We want to know at which biaxial strain in the (001) plane the volume per atom of SrO (rock salt) comes to 16.57 Å³, allowing a deviation of 0.05 Å³. Calculations with rigid-ion Morse in LAMMPS 22 Jul 2025 give the answer. Keep in mind that the settings are fixed in advance. Only -3, -2, -1 and 0 % can be used.

At 0 %, the first run gives a value of 17.03 Å³.

We know that stretching a crystal usually gives it more volume. With the current value too high, this points to -2 % as the next setting, which gives 16.47 Å³.

One result at -2 % and one at 0 % enclose the target. The next step is -1 %, between them, with a result of 16.74 Å³.

The search ends without a match. Between -2 % and -1 % the result passes 16.57 Å³, yet both values stay outside the tolerance. The best available choice is -2 %, which gives 16.47 Å³. A linear estimate places the target at about -1.6 %.